The question for Mg2Cd4Te3Se3 (P3m1) is this: at which pressure does its density come to 5.045 g/cm³, within 0.030 g/cm³? Calculations with PET-OMAD-S in UPET will tell us. Here the choice is limited: a run can be performed at 0, 1.5, 3 and 6 GPa, and at no other setting.

Our first run is made at 6 GPa and returns 5.636 g/cm³. To correct a value that is too high, we use the fact that pressure raises the density. It points to 1.5 GPa as the next setting, for which we find 5.219 g/cm³. Fitting a straight line to the last two points, we expect the target at about −0.4 GPa, so the next run is at 0 GPa, the nearest available setting. It yields 5.050 g/cm³. That falls within the tolerance, so no further runs are needed, and the search is complete after three runs.